Finding the share of Te replaced by Se that gives ScTe (P6_3/mmc) the wanted lattice parameter b

This page tracks a search: what share of Te replaced by Se brings the lattice parameter b of ScTe (P6_3/mmc) to 6.89 Å, to within 0.03 Å? The calculations use PET-MAD-S 1.6 in UPET 0.3.1. We can run the calculations only at 0, 25, 62.5, 87.5 and 100 %.

The first run, at 0 %, gives 7.22 Å.

We begin at the edge of the range and get a value that is too high. This leaves one direction open, so we continue with 62.5 % and obtain 6.89 Å. This meets the target of 6.89 Å within the tolerance, which ends the search after two runs.